This memo sets out a search among 12 crystals that contain gold for a transverse speed of sound of 2.21 km/s within 0.04 km/s, calculating one candidate at a time with MACE-MPA-0 in MACE.

Previous calculations provide the volume per atom for each candidate, as follows.

```
candidate    structure  volume per atom (Å³)
LaInAu           P-62m                 26.02
AuBiP2O7            C2                 14.84
ScFeAu2O4        P-3m1                 13.62
Fe2Ni3Au3        P-4m2                 13.97
Au4TeSe5          I4/m                 22.08
Ni3Au3Sn2           Pm                 16.25
Mg2ZnCdAgAu      P-6m2                 18.89
CuAuSn6Bi2          C2                 26.59
MgScAu6          P-3m1                 18.19
Cs2GaAuI6       P4/mmm                 41.56
Ca6AuSiN2        Fm-3m                 22.54
LiMg3Au2         P-3m1                 18.00
```

For crystals that contain gold, previous results indicate that the transverse speed of sound is mostly lower where the volume per atom is larger. The choice of the next candidate follows this trend. CuAuSn6Bi2 was calculated first and gives 0.94 km/s. The value falls short of the target. We therefore moved to Fe2Ni3Au3, whose volume per atom is smaller at 13.97 Å³, and obtained 1.98 km/s. This is below the target, so a crystal with a smaller volume per atom was chosen next: ScFeAu2O4, whose volume per atom is 13.62 Å³. It gives 2.21 km/s. This crystal fits the target, and the search stops here.